### Solving for biaxial strain in the (001) plane: the in-plane stress of In3Co (P4_2/mnm)

For In3Co (P4_2/mnm), we search for the biaxial strain in the (001) plane at which the in-plane stress equals 1.123 GPa within 0.200 GPa. All runs use PBEsol in VASP. The set of possible settings consists of -1.5, -0.75, +0.75 and +1.5 % and nothing in between.

We start at -1.5 % and obtain -2.402 GPa.

We know that more stretching needs more tensile stress. With the current value too low, this points to -0.75 %, which yields -1.178 GPa.

A linear estimate puts the target at about +0.66 %. The closest available setting is +0.75 %, which yields 1.117 GPa.

This matches the target 1.123 GPa within the tolerance, so no further run is needed. The search uses three runs.